The aim was to find which of 11 crystals of space group Cm that contain titanium has a Young's modulus of 101.61 GPa, within 9.00 GPa. Candidates were calculated one after another using PET-OMat-S in UPET.

The following table reports, for each candidate, the volume per atom obtained in earlier calculations.

```
candidate,volume per atom (Å³)
Ti2TaCo3,13.7
TiAlIn4As5P,27.2
Zr2Ti3MoN6,10.6
HfTiSi3Ge,15.8
Ti4Ni2WMoSi8,14.3
HfTi3ZnAu,17.7
ZrTi3CrN5,10.1
TiTa2Co8Ir,12.2
TiSiC2,11.9
TiVSiGe,14.8
YZrHfTi,23.5
```

For crystals of space group Cm that contain titanium, earlier results indicate that the Young's modulus is mostly lower where the volume per atom is larger. The choice of candidates follows this trend. The first candidate was TiVSiGe, with a Young's modulus of 154.97 GPa. With the result above the target, we turned to HfTiSi3Ge, whose volume per atom of 15.8 Å³ is larger. It yielded 197.23 GPa. The value for HfTiSi3Ge moved away from the target, which the rule of thumb did not predict. Other factors besides the volume per atom are involved. With the result above the target, we turned to HfTi3ZnAu, whose volume per atom of 17.7 Å³ is larger. It yielded 125.95 GPa. The last result exceeded the target. We therefore moved to a larger volume per atom and calculated YZrHfTi (23.5 Å³), obtaining 98.10 GPa. It is therefore the crystal that was looked for. The search required four runs.